**Finding a crystal with a given substitution energy among tantalum-doped crystals**

The target is a substitution energy of −3.8 eV with a tolerance of 0.1 eV, among 10 tantalum-doped crystals. Calculations use PET-MAD-S 1.6 in UPET 0.3.1, one candidate at a time.

Each candidate's change in volume per atom is already available from earlier calculations, as shown here.

```
candidate,crystal structure,defect,change in volume (%)
Re3MoO12,Pmmm,"Ta-doped, cell of 32 atoms",1.733
Ti2NbN3,I4/mmm,"Ta-doped, cell of 30 atoms",0.049
ScCo3B2,P6/mmm,"Ta-doped, cell of 36 atoms",-0.604
HfTiSi4,P2/c,"Ta-doped, cell of 24 atoms",0.113
ZrHf2Al,Pmm2,"Ta-doped, cell of 32 atoms",-0.678
WMo7,Im-3m,"Ta-doped, cell of 32 atoms",0.246
Na2TiCuS4,P-6m2,"Ta-doped, cell of 32 atoms",0.473
WMoO6,Cmcm,"Ta-doped, cell of 32 atoms",0.569
Zr2Ti3N5,R-3m,"Ta-doped, cell of 40 atoms",-0.682
K2NbBiO6,Fm-3m,"Ta-doped, cell of 40 atoms",-0.082
```

The choice follows a trend from earlier results for tantalum-doped crystals: where the change in volume per atom is larger, the substitution energy is mostly lower.

The first calculation, for Ta-doped HfTiSi4, gives a substitution energy of 0.0 eV.

The last result is above the target, so Ta-doped Re3MoO12 follows, whose change in volume per atom of 1.733 % is larger. It yields −3.8 eV.

With this result, the crystal fits the target of −3.8 eV, and no further candidates are needed. The search took two runs.